Screening of crystals of four elements for a given effective electron mass

Among 12 crystals of four elements, a crystal with an effective electron mass of 0.8 mₑ, within 0.1 mₑ, is sought. Candidates are calculated one after another with PBEsol, using VASP.

The minimum direct gap of each candidate is known from earlier calculations and is listed below.

| candidate | structure | minimum direct gap (eV) |
|---|---|---|
| Mg3HgSeS3 | Pm | 1.31 |
| TaVAl2O8 | P2 | 1.91 |
| AlBSbAs | R3m | 1.14 |
| AlCdPS | R3m | 1.79 |
| Ba2HfPbO6 | I4/m | 2.25 |
| Mg4Te2SeS | R3m | 1.49 |
| BaHfN2O8 | P-3m1 | 3.11 |
| Cd5HgSeS5 | P3m1 | 0.41 |
| YScGa2N4 | I-4 | 2.69 |
| NaPTeSe | R3m | 0.98 |
| BaV2Ni2O8 | R-3 | 0.98 |
| Cd5PbSe3S3 | P3m1 | 0.90 |

Among crystals of four elements, earlier results indicate that a larger minimum direct gap mostly goes with a larger effective electron mass. The search uses this as a guide. The first crystal taken up is Mg3HgSeS3, and its effective electron mass is found to be 0.2 mₑ. As the value is too low, a candidate with a larger minimum direct gap is selected, namely AlCdPS, with 1.79 eV. Its result is 0.2 mₑ. The result lies below the target. Moving to a larger minimum direct gap, the next candidate is Ba2HfPbO6 (2.25 eV), which gives 0.4 mₑ. Since the value falls short of the target, the next candidate should have a larger minimum direct gap. The calculation for YScGa2N4, whose minimum direct gap is 2.69 eV, gives 0.5 mₑ. Because the result lies below the target, the choice falls on a crystal with a larger minimum direct gap, namely BaHfN2O8 (3.11 eV). The calculated value is 0.7 mₑ. This crystal is therefore the one sought, and the search ends here.